We look for the biaxial strain in the (001) plane that brings the minimum direct gap of Al2O3 (C2/m) to 5.409 eV (tolerance 0.030 eV), using revPBE+D3(BJ) in CP2K 2026.2. Runs are possible only at -2, -1, 0, +1 and +2 %.

At 0 %, the first result is 5.128 eV. The value lies below the target, and a single point gives no direction. We therefore try -2 % and get 5.398 eV. The value falls within the tolerance. No further run is needed.